Crystals that contain zinc screened for a wanted minimum direct gap

The aim was to find, among 14 crystals that contain zinc, a crystal with a minimum direct gap of 2.6 eV within 0.2 eV. Calculations used HSE06@PBE in GPAW 26.7.0, one candidate after another. The structures used here had been relaxed with PBE+D3(BJ).

Below, the candidates are listed with their known mean atomic mass.

```
candidate	mean atomic mass (u)
Zn3SeS2 (C222)	56.5
MgZnCl4 (C2/m)	38.6
ZnCl2 (R-3m)	45.4
ZrZnI6 (R3)	114.8
ZnB2I8 (P-3m1)	100.2
ZnSiN2 (R3m)	30.4
Zn2PI (R3m)	72.2
ZnHg2Se3 (C2)	117.2
CaZnSn2O4 (I4mm)	50.9
ZnCl2 (Pna2_1)	45.4
ZnSnO2 (Pmm2)	54.0
Zn3Bi2S2Cl8 (C2/m)	64.1
Zn2BrCl3 (P3m1)	52.8
ZnSn2O3 (P2_1/m)	58.5
```

Among crystals that contain zinc, a higher mean atomic mass mostly goes with a smaller minimum direct gap, according to earlier results. This trend guided the search.

For Zn3SeS2, the first candidate, the minimum direct gap is 2.2 eV.

To raise the result, we chose CaZnSn2O4, whose mean atomic mass is lower (50.9 u). This gives 2.5 eV.

The result lies within the tolerance. This crystal is the one sought for a target of 2.6 eV, found after two runs.